For SiC (zinc blende), we seek the thickness of a hydrogen-capped film with (110) faces that yields an electron affinity of 2.45 eV to within 0.05 eV, by means of vdW-DF calculations in SIESTA. The geometries used here were obtained from earlier relaxations with PBE. Runs are available exclusively at 4.6, 9.3, 13.9 and 18.6 Å, and no intermediate settings were examined.

At 18.6 Å, the first run returns 3.44 eV. With the extreme setting yielding an excessive value in the first run, the remaining candidates all lie on a single side. The subsequent calculation at 13.9 Å returns 3.37 eV. Moving further in the same direction, to 9.3 Å, is required, as the last step did not go far enough. The result is 3.06 eV. The direction of the last step was correct but its size too small. Continuing to 4.6 Å gives 2.45 eV. The result agrees with 2.45 eV to within the tolerance, so the search ends here, after four runs in total.